For SiGeO4 (P2_12_12), we search for the biaxial strain in the (100) plane at which the minimum optical phonon frequency equals 235.5 cm⁻¹ within 0.4 cm⁻¹. All runs use PBEsol in VASP. Runs are possible at -1.2, 0, +1.2 and +2.4 %, and at no other setting.

At 0 %, the first calculation yields 234.0 cm⁻¹.

That is too low, and one run does not show which way to go, so we try +2.4 %. It gives 227.0 cm⁻¹.

The last step went the wrong way, so we try -1.2 %, on the other side. It gives 235.6 cm⁻¹.

This matches the target 235.5 cm⁻¹ within the tolerance, so no further run is needed. The search uses three runs.